Which of 9 crystals that contain silver has a Young's modulus of 170 GPa, within 6 GPa? The Young's modulus is calculated with MACE-MPA-0 in MACE 0.3.16, one candidate at a time.

For each candidate, the volume per atom is already known from previous calculations:

\begin{tabular}{lr}
\hline
candidate & volume per atom (Å³) \\
\hline
LiInAg6O4 (R-3m) & 18.634 \\
Nb2Co3Ag (R-3m) & 14.064 \\
ScAgS2 (I-42d) & 24.741 \\
Al7Ag (Pmmm) & 16.582 \\
Al4Ni3Cu3Ag2 (P3m1) & 13.402 \\
Li2Ag (R3m) & 17.806 \\
NiAgIr6 (P-6m2) & 14.364 \\
Cu6AgPt (P-6m2) & 13.231 \\
Al2GaAg3O6 (C2/m) & 11.844 \\
\hline
\end{tabular}

For crystals that contain silver, previous results suggest a simple guide: where the volume per atom is larger, the Young's modulus is mostly lower. The candidates are picked with this in mind.

The search starts with Cu6AgPt, which gives 114 GPa.

Since the result lies below the target, we turn to a crystal with a smaller volume per atom. This is Al2GaAg3O6, at 11.844 Å³, and it gives 168 GPa.

This crystal is the one that was looked for, so the search ends here.